Our goal is a crystal with a substitution energy of 1.4 eV, allowing 0.1 eV either way. There are 12 arsenic-doped crystals to choose from, and each calculation, done with MACE-MPA-0 in MACE 0.3.16, covers one of them. From earlier calculations we already know the change in volume per atom of every candidate:

```
candidate  crystal structure                                                             defect  change in volume (%)
Cd3SeS2                P-3m1                                         As-doped, cell of 24 atoms                   1.1
Pb4TeSe2S               Pmmm                                         As-doped, cell of 32 atoms                  -0.1
HgSe             zinc blende                                         As-doped, cell of 32 atoms                  -0.4
Zn2SeS                 P-4m2                                         As-doped, cell of 32 atoms                   1.1
ZnCdO2                   R3m                                         As-doped, cell of 28 atoms                   3.6
YSi2                I4_1/amd                                         As-doped, cell of 30 atoms                   0.9
Cu2GeSe3                Imm2                                         As-doped, cell of 30 atoms                  -0.4
Al3Ga4Sb7                 Cm                                         As-doped, cell of 42 atoms                  -1.2
HfSO                   P2_13                                         As-doped, cell of 24 atoms                   0.9
TiSi2                   Fddd  As-doped, +1% biaxial strain in the (001) plane, cell of 36 atoms                   0.2
Rh3Pb2Se2               R-3m                                         As-doped, cell of 28 atoms                  -1.1
PdPtSi2               Pmc2_1                                         As-doped, cell of 32 atoms                   0.9
```

For arsenic-doped crystals, earlier results show the change in volume per atom and the substitution energy mostly rising together, so a larger change in volume per atom suggests a higher substitution energy. That guides our choice.

The first candidate is As-doped TiSi2. Its substitution energy comes out as 0.2 eV.

Being below the target, the result points to a larger change in volume per atom. For As-doped Cd3SeS2 (change in volume per atom 1.1 %), the calculation gave 1.3 eV.

The result is close enough, so the search can stop here with this crystal.